### Going through crystals of four elements to match a Young's modulus

Which of 12 crystals of four elements has a Young's modulus of 181.80 GPa, within 10.00 GPa? To find out, we run PET-OMat-S calculations in UPET, one candidate per run. We can write down the mean nearest-neighbour distance for each candidate, since earlier calculations already give it:

| candidate | mean nearest-neighbour distance (Å) |
|---|---|
| Hf6SiSnB (P-6) | 2.67 |
| Li4CuAuSb2 (R3m) | 2.76 |
| Al6Co2RhIr3 (P-3m1) | 2.54 |
| HfTaCrN3 (P3m1) | 2.15 |
| Ta4Nb4PC7 (Imm2) | 2.28 |
| CoCuAgSn (Pmmm) | 2.68 |
| Mn3Zn2Co6Sb (P-3m1) | 2.44 |
| Zr2WMo3N6 (P3m1) | 2.20 |
| BaTiH2Se2 (Pmm2) | 2.26 |
| Y3TiCd5Si6 (P31m) | 2.67 |
| Cs2LuAuI6 (P4/mmm) | 3.15 |
| FeCo8Se3S5 (I4mm) | 2.22 |

We can lean on earlier results here. For crystals of four elements, a larger mean nearest-neighbour distance mostly comes with a lower Young's modulus.

The search opens with Zr2WMo3N6, with a Young's modulus of 473.82 GPa.

The value is too high. A crystal with a larger mean nearest-neighbour distance is taken next, CoCuAgSn (2.68 Å), and gives 94.61 GPa.

A straight line through the last two results puts the target at a mean nearest-neighbour distance of about 2.57 Å. Of the candidates left, Al6Co2RhIr3 is nearest, at 2.54 Å, and gives 228.69 GPa.

That is too high, so a crystal with a larger mean nearest-neighbour distance comes next: Hf6SiSnB, with a mean nearest-neighbour distance of 2.67 Å. It gives 174.87 GPa.

Here we have it: this crystal is the one we wanted.